The target was a volume per atom of 10.47 Å³, within 0.02 Å³, for CoSi (P2_13), to be reached by choosing the pressure. The calculations were done with r2SCAN in GPAW. The calculations could be set up only at the following settings: 0, 4, 8 and 12 GPa.

The first calculation was done at 12 GPa and gave 10.17 Å³. The value so far was too low. Since pressure lowers the volume per atom, the next run used 8 GPa, which gave 10.31 Å³.

A linear estimate from the last two runs put the target at about 3.4 GPa, so the next run was at 4 GPa, the closest setting available. It gave 10.46 Å³. This met the target within the tolerance. In all, three runs were made.

The runs described above are collected in the table below, in the order in which they were performed.

| pressure (GPa) | volume per atom (Å³) |
|---|---|
| 12 | 10.17 |
| 8 | 10.31 |
| 4 | 10.46 |